# Finding the share of Te replaced by S that sets the lattice parameter c of CuPtTe2 (P4/mmm)

We look for the share of Te replaced by S that brings the lattice parameter c of CuPtTe2 (P4/mmm) to 5.15 Å. A deviation of 0.02 Å is allowed. The method is r2SCAN, in VASP. Runs are possible only at 0, 25, 50, 75 and 100 %.

The first run is at 100 %. It gives 4.93 Å. The first value was too low, and it came from an end setting. Only one direction is open. The next run uses 75 % and gives 5.15 Å. The value lies within the tolerance, so we stop.